# Target in-plane stress of SiC (zinc blende) and the corresponding biaxial strain in the (111) plane

An in-plane stress of 11.002 GPa, within 1.000 GPa, was sought for SiC (zinc blende) by varying the biaxial strain in the (111) plane. All runs were performed with PBE in GPAW. Results can be obtained at -3, -1.5, +1.5 and +3 %, and at no other settings.

Initially, a value of -19.532 GPa was obtained at -3 %.

The result up to this point was too low. This, together with the fact that more stretching needs more tensile stress, led to +1.5 % being calculated next, and 8.079 GPa was obtained.

Since the last step approached the target without reaching it, the setting was moved further, to +3 %, yielding 15.114 GPa.

No setting was found to meet the target. Results for +1.5 % and +3 %, which are adjacent among the available settings, enclose 11.002 GPa, yet both lie outside the tolerance. Linear interpolation places the target near +2.1 %. The closest result, 8.079 GPa, was obtained for +1.5 %.

In the following table, each run is listed in the order of its execution.

| strain (%) | in-plane stress (GPa) |
|---|---|
| -3 | -19.532 |
| 1.5 | 8.079 |
| 3 | 15.114 |